### Screening cadmium-doped crystals for a given change in volume per atom

Among 9 cadmium-doped crystals, we look for a change in volume per atom of 1.18 % within 0.06 %, calculating one candidate after another with PET-OMat-S in UPET.

Earlier calculations already provide the distance to the site's neighbours for every candidate, listed here.

| candidate | crystal structure | defect | mean distance to neighbours (Å) |
|---|---|---|---|
| AgInTe2 | I-42d | Cd-doped, cell of 32 atoms | 2.8560 |
| GaInP2 | P3m1 | Cd-doped, cell of 36 atoms | 2.5382 |
| Al2InN3 | Cmc2_1 | Cd-doped, cell of 24 atoms | 2.2231 |
| AlInSbP | Pmm2 | Cd-doped, cell of 32 atoms | 2.7067 |
| Mg2Zn3O5 | R3m | Cd-doped, cell of 30 atoms | 2.1995 |
| Zn2SeS | P3m1 | Cd-doped, cell of 36 atoms | 2.5900 |
| AlGa3InAs5 | R3m | Cd-doped, cell of 30 atoms | 2.6369 |
| Au2P3 | C2/m | Cd-doped, cell of 30 atoms | 2.5146 |
| Ca2Cu6P5 | I4/mmm | Cd-doped, cell of 26 atoms | 3.0592 |

For cadmium-doped crystals, earlier results link a larger distance to the site's neighbours to a smaller change in volume per atom in most cases. Candidates are picked with this in mind. The first candidate is Cd-doped AlInSbP, and its change in volume per atom comes out as 1.10 %. The value is short of the target, so we pick Cd-doped AlGa3InAs5, whose distance to the site's neighbours is smaller at 2.6369 Å. The calculation gives 1.19 %. That meets the target of 1.18 % within the tolerance. The search ends here, after two runs.